Target: an ionisation energy of 6.802 eV, within 0.030 eV. Candidates: 11 sheets that contain iodine. Each is calculated in turn with HSE06@PBE, using GPAW. All calculations use structures relaxed earlier with PBE+D3(BJ).

Each candidate's band gap, as found in earlier calculations, is given in the table.

```
candidate                            form  band gap (eV)
LiIO4                            4 layers            3.7
Li4I2O                       single layer            5.4
CdGeI4                           2 layers            2.6
YBiI6                            2 layers            3.9
YIO                              2 layers            4.6
PbI2                             4 layers            2.9
LiAuI4                       single layer            1.5
CdI2       turned 180°, I over a deeper I            3.2
InAgI4                           2 layers            1.4
NbI2O                        single layer            1.6
SnPbI4                           2 layers            2.8
```

Earlier results for sheets that contain iodine show that those with a larger band gap mostly have a higher ionisation energy. This guides the choice. For LiAuI4, the first candidate, the ionisation energy is 6.664 eV. To raise the result, the next crystal has a larger band gap: CdGeI4, 2.6 eV, giving 6.262 eV. CdGeI4 moved the result away from the target, against the rule of thumb. So band gap is not all that counts. The search continues. Since the value is too low, the next candidate has a larger band gap: CdI2, with 3.2 eV. Result: 6.819 eV. This crystal meets the target 6.802 eV, and the search ends.